Target: a volume per atom of 17.66 Å³ for SiS2 (2H-MoS2 type), within 0.20 Å³. The pressure is varied in r2SCAN+rVV10 runs with the unnamed plane-wave code. Calculations can be done at -1, 0, 0.9, 2.1, 4.5, 9, 15, 22.5 and 30 GPa and at no other settings.

First run at 22.5 GPa: 14.11 Å³.

Because pressure lowers the volume per atom, a value that is too low points to 9 GPa as the next setting. It gives 15.78 Å³.

The linear estimate from the last two runs is about −6.20 GPa, so the next run is at −1 GPa, the nearest setting: 19.03 Å³.

Drawing a straight line through the last two results puts the target near 3.22 GPa. The closest available setting is 2.1 GPa, which gives 17.33 Å³.

The target lies between the results at −1 GPa and 2.1 GPa, so the next run is at 0.9 GPa, between them: 17.78 Å³.

This is within tolerance of the target, so the search ends.